The aim is to find the share of In replaced by Al at which In4BP5 (Cm) attains a volume per atom of 23.2 Å³, to within 0.2 Å³. Calculations with GFN1-xTB in tblite 0.8.0 provide the answer. We restrict the runs to 0, 50, 75 and 100 %, and no intermediate settings are computed.

The first run, at 50 %, gives 21.1 Å³. We need a second point to find the direction, as the result is too low. At 75 %, the calculation yields 20.3 Å³.

The last step goes the wrong way, so the next run lies on the other side, at 0 %, and gives 23.2 Å³. This is within the tolerance of the target value, so the search ends.